## Target density of BN (R3m): scan over pressure

We searched for the pressure that brought the density of BN (R3m) to 2.405 g/cm³, within 0.010 g/cm³, using rev-vdW-DF2 calculations in Quantum ESPRESSO. Runs could be carried out only at 0, 1.5, 3 and 4.5 GPa.

A first run was made at 0 GPa. It gave 2.321 g/cm³. The next setting followed from physics: pressure raises the density. As the value was too low, we ran 1.5 GPa, which gave 2.409 g/cm³. That result was close enough to 2.405 g/cm³, so the search stopped after two runs.